Take Si2GeSn (Pmm2). We change its biaxial strain in the (001) plane until the density is 4.056 g/cm³, within 0.010 g/cm³. The calculations are r2SCAN, done in VASP. Nothing between the listed points is computed. The available settings are 0, +1.5, +3 and +4.5 %.

At +1.5 %, the first run gives 4.199 g/cm³. The value came out too high. What we know is that stretching a crystal usually lowers its density. So +3 % is the sensible next step. It gives 4.128 g/cm³. Draw a straight line through the last two runs. It hits the target at about +4.5 %. The nearest setting we can use is +4.5 %, and it gives 4.061 g/cm³. That result falls inside the tolerance. The search ends here, with three runs in total.

This table puts every run from the text in one place. It keeps the order in which they ran.

```json
[
  {"strain (%)": 1.5, "density (g/cm³)": 4.199},
  {"strain (%)": 3, "density (g/cm³)": 4.128},
  {"strain (%)": 4.5, "density (g/cm³)": 4.061}
]
```